Matching a target mean nearest-neighbour distance in CaCO3 (R-3c) by varying the pressure

We want to find the pressure at which CaCO3 (R-3c) has a mean nearest-neighbour distance of 1.503 Å, allowing a tolerance of 0.001 Å. The calculations use SevenNet-0+D3(BJ) in SevenNet 0.13.0. The calculations are restricted to the following settings: 0, 2.5, 5 and 7.5 GPa.

A first calculation at 0 GPa gives a value of 1.511 Å.

With the value too high, the choice of the next setting follows from the fact that pressure usually brings the atoms closer together. Accordingly, 2.5 GPa is tried next, and it yields 1.503 Å.

This lies within the tolerance, which completes the search.